**Screening crystals of space group P3m1 for a given Fermi velocity**

Which of 12 crystals of space group P3m1 has a Fermi velocity of 3.335 ×10⁵ m/s, within 0.200 ×10⁵ m/s? The Fermi velocity is calculated with r2SCAN in VASP, one candidate at a time. Before these calculations, the structures were relaxed with a different method, PBEsol.

For all candidates, the mean atomic mass is known in advance. It is given below.

```
candidate  mean atomic mass (u)
NiCuRu                     74.4
FeCoNi                     57.8
FeMoBiP                    97.9
AlCuPt                     95.2
Ni2PCl                     46.0
NiTeSe                     88.4
TaVC                       81.3
MnFeCo                     56.6
AlWN2                      59.7
NbVC                       52.0
Hg2AsI                    150.8
VMnSbAs                    75.6
```

Earlier results for crystals of space group P3m1 show that those with a higher mean atomic mass mostly have a higher Fermi velocity. This guides the choice of candidate.

First comes NbVC. Its result is 2.674 ×10⁵ m/s.

The value falls short of the target. A higher mean atomic mass is called for. FeCoNi has 57.8 u and gives 2.998 ×10⁵ m/s.

Since the result is too low, AlWN2 comes next. Its mean atomic mass of 59.7 u is higher. The calculation gives 2.447 ×10⁵ m/s.

This result goes the wrong way. By the rule of thumb, AlWN2 should have come closer. Clearly the mean atomic mass is not the only factor. The search continues. Since the result is too low, NiCuRu comes next. Its mean atomic mass of 74.4 u is higher. The calculation gives 3.287 ×10⁵ m/s.

This meets the target of 3.335 ×10⁵ m/s, so the search ends here.